We ask at which biaxial strain in the (001) plane the volume per atom of SiGeSn2O8 (Pmmm) reaches 10.983 Å³, within 0.020 Å³, and answer with AM05 calculations in SIESTA 5.4.2. Runs are available at -1, -0.5, 0, +0.5 and +1 % and at no other setting.

At 0 %, the first calculation yields 10.809 Å³. It is known that stretching a crystal usually gives it more volume. As the present result is too low, the search continues with +0.5 % and finds 10.900 Å³.

The linear estimate from the last two runs points to about +0.96 %, so we run at +1 %, the closest available setting. It yields 10.992 Å³. The value is close enough to the target, so the search concludes after three runs.